## Dependence of the volume per atom of ScInN2 (P3m1) on the biaxial strain in the (0001) plane

The aim is to find the biaxial strain in the (0001) plane at which the volume per atom of ScInN2 (P3m1) reaches 14.673 Å³, within 0.020 Å³. Calculations with PBEsol in VASP 6.6.1 are used to answer this. Calculations are available only at the settings -3, -2, -1 and 0 %.

The initial run is made at −2 % and gives 14.546 Å³.

The value so far is too low. Since stretching a crystal usually gives it more volume, the next run used −1 %, which gave 14.672 Å³. Since this value is within the tolerance of the target value, no further runs are needed.